There are 10 crystals that contain hydrogen to choose from. We want one whose effective hole mass is 0.745 mₑ, to within 0.050 mₑ. The effective hole mass is calculated for each candidate in turn, with GPAW at the PBEsol level. The table below shows the minimum direct gap for each candidate. These values come from earlier calculations.

```
candidate  structure  minimum direct gap (eV)
Ca5As3H     P6_3/mcm                      0.5
NaMgHBr2        P2/m                      3.8
CaMg3H8         Immm                      3.2
NaMgHI2         P2/m                      3.1
ZnH8Br2N4       C2/m                      4.4
RbGaH4         I-4m2                      3.7
Li2MgZnH6      Fm-3m                      1.0
ZnBe2H6         C222                      5.3
CaGeH2O4       I-42d                      4.2
NaMgHCl2        P2/m                      4.4
```

In earlier results for crystals that contain hydrogen, candidates whose minimum direct gap is larger mostly have an effective hole mass that is larger. We rely on this when choosing.

We start with Ca5As3H. The result is 0.177 mₑ.

Too low. We move to a larger minimum direct gap and try NaMgHI2 (3.1 eV). The result is 0.718 mₑ.

The result is close enough to the target. So this crystal is the one we wanted.